A crystal with the wanted minimum direct gap among crystals of space group Pc

Which of these 11 crystals of space group Pc has a minimum direct gap of 1.254 eV, within 0.100 eV? The minimum direct gap is calculated with HSE06 in VASP 6.6.1, one candidate at a time. For the structures, we relied on a prior relaxation with PBEsol.

The mean atomic mass is already known for every candidate and is listed below.

| candidate | mean atomic mass (u) |
|---|---|
| CaZrCu2S4 | 48.33 |
| ZrSnO4 | 45.66 |
| ZrSnS4 | 56.36 |
| PdPtBr4 | 103.52 |
| MgZnSi2N4 | 25.24 |
| NaLiI2O6 | 37.97 |
| Na2CaZrS4 | 38.19 |
| PdPtI4 | 134.85 |
| NaAgI2O6 | 48.07 |
| CaZrHg2S4 | 82.59 |
| HfTiS4 | 59.10 |

Since earlier results for crystals of space group Pc show a higher mean atomic mass mostly going with a smaller minimum direct gap, the search follows that pattern when choosing candidates. The first candidate is CaZrCu2S4, with a minimum direct gap of 1.914 eV. The result is above the target, so the next candidate should have a higher mean atomic mass. ZrSnS4, with 56.36 u, comes out at 1.244 eV. That fits, so the search stops with this crystal.